## A screen of crystals of two elements for a given minimum direct gap

Target: a minimum direct gap of 5.6 eV ± 0.2 eV, sought among 11 crystals of two elements. Each candidate is a separate PBE+SOC calculation in FLEUR MaX-R8.1. The crystal structures had been relaxed beforehand with PBEsol, not with the method used for these calculations.

The candidates and their previously known mean atomic mass are listed here.

| candidate | mean atomic mass (u) |
|---|---|
| CdTe (zinc blende) | 120.0 |
| Y2O3 (P-3m1) | 45.2 |
| BeS (zinc blende) | 20.5 |
| CdSe (zinc blende) | 95.7 |
| ZnTe (zinc blende) | 96.5 |
| HfO2 (P4_2/mnm) | 70.2 |
| GaN (rock salt) | 41.9 |
| RbBr (rock salt) | 82.7 |
| CdS (zinc blende) | 72.2 |
| PbTe (rock salt) | 167.4 |
| CaBr2 (Pnnm) | 66.6 |

Earlier work on crystals of two elements suggests that their mean atomic masses and minimum direct gaps mostly move in opposite directions, a higher mean atomic mass going with a smaller minimum direct gap. That guided the selection here.

First candidate: CdSe, 0.5 eV.

With the result too low, the next choice is BeS, which has a lower mean atomic mass (20.5 u). The calculation gives 5.6 eV.

At 5.6 eV, BeS is close enough to 5.6 eV, which concludes the search after two runs.